The aim was to find the biaxial strain in the (001) plane at which the refractive index at 193 nm of CsPbI3 (Cmcm) reached 1.070, within 0.003. This was determined by calculations with r2SCAN (shifted to the B3LYP gap) in VASP 6.6.1. The available settings were limited to -0.8, 0, +0.8 and +1.6 %, and no runs were made at other values.

The run at 0 % came first and gave 1.105.

With the result too high and no direction yet known, the next run was placed at +0.8 %. It gave 1.069.

This was within the tolerance, and the search ended.